Tuning the maximum zone-centre phonon frequency without LO shift of MgTiO3 (R-3) by pressure

To find the pressure at which MgTiO3 (R-3) had a maximum zone-centre phonon frequency without LO shift of 844 cm⁻¹, within 2 cm⁻¹, a series of rigid-ion Morse calculations was run in LAMMPS. The calculations were restricted to the settings 0, 2.5, 5 and 10 GPa, and no other values were accessible.

The first run, at 0 GPa, gave 797 cm⁻¹.

Since the first run was at the limit of the range and gave too low a value, every remaining candidate lay on one side of it. The following run used 5 GPa and returned 821 cm⁻¹.

Drawing a straight line through the last two results placed the target near 9.8 GPa. The closest setting available was 10 GPa, and it gave 844 cm⁻¹.

The search was therefore finished, having reached 844 cm⁻¹ within the tolerance.

For reference, the runs were gathered in the following table in chronological order.

| pressure (GPa) | max. phonon at Γ, no LO shift (cm⁻¹) |
|---|---|
| 0 | 797 |
| 5 | 821 |
| 10 | 844 |